# Finding the right biaxial strain in the (001) plane for a chosen band gap in NaLi4Ag3S4 (P-43m)

Calculations with PBEsol, run in VASP, are used here to find the biaxial strain in the (001) plane that brings the band gap of NaLi4Ag3S4 (P-43m) to 0.902 eV within 0.005 eV. Before these calculations, the crystal structures had been relaxed with PBE. Here the choice is restricted: a run can be set up at -1, 0, +1 and +2 %, but nowhere else.

To begin with, a calculation at 0 % yields 0.953 eV. That is too high, and one run does not show which way to go, so a second run is made at +2 %. It gives 0.859 eV.

Going by a straight line through the last two runs, the target should be near +1.1 %. The nearest setting, +1 %, produces 0.904 eV. With that, the target of 0.902 eV is met within the tolerance after three runs.